## Computational search for a given effective hole mass in crystals of two elements

From a set of 13 crystals of two elements, a crystal with an effective hole mass of 0.156 mₑ, within 0.030 mₑ, is to be found by successive LDA calculations with Elk. All calculations were carried out on structures previously relaxed with PBEsol. Values of the band gap from earlier calculations are given below for all candidates.

| candidate | structure | band gap (eV) |
|---|---|---|
| CaF2 | fluorite | 7.1 |
| CaS | rock salt | 2.1 |
| GaP | zinc blende | 1.4 |
| GeC | zinc blende | 1.6 |
| Cu2O | Pn-3m | 0.6 |
| Y2Se3 | P-3m1 | 1.0 |
| CdS | zinc blende | 0.9 |
| ZrO2 | fluorite | 3.3 |
| SiGe | zinc blende | 0.5 |
| CsI | CsCl type | 3.7 |
| AgCl | rock salt | 0.6 |
| NaI | rock salt | 3.4 |
| SnO2 | P4_2/nmc | 0.9 |

In previous results for crystals of two elements, the band gap and the effective hole mass tend to rise together, so a larger band gap is taken to indicate a larger effective hole mass when candidates are selected.

For Cu2O, chosen as the starting candidate, the effective hole mass is found to be 0.351 mₑ. Since this result is too high, a crystal with a smaller band gap is selected next: SiGe, with 0.5 eV, which gives 0.136 mₑ. This crystal is therefore the one sought, and the search was ended after two runs.